### Tuning the maximum zone-centre phonon frequency without LO shift of AlNi (CsCl type) by biaxial strain in the (001) plane

For AlNi (CsCl type), the biaxial strain in the (001) plane is sought at which the maximum zone-centre phonon frequency without LO shift equals 302.1 cm⁻¹ within a tolerance of 0.8 cm⁻¹. The maximum zone-centre phonon frequency without LO shift is calculated with PBEsol using CP2K. Calculations are available only at -1.5, -0.75, 0, +0.75 and +1.5 %.

A first calculation at 0 % yields 303.6 cm⁻¹. Since the result exceeds the target and the direction of the dependence is not yet known, a further run follows at -1.5 %. The result there is 311.6 cm⁻¹.

Since the previous step took the result further from the target, a setting on the other side is tried next. At +0.75 %, the result is 299.6 cm⁻¹. The search ends without a setting that satisfies the tolerance. Settings 0 % and +0.75 % are neighbours, and the target of 302.1 cm⁻¹ lies between their results. Of these, 0 % comes closest, at 303.6 cm⁻¹. Interpolating linearly, the target would be reached near +0.28 %.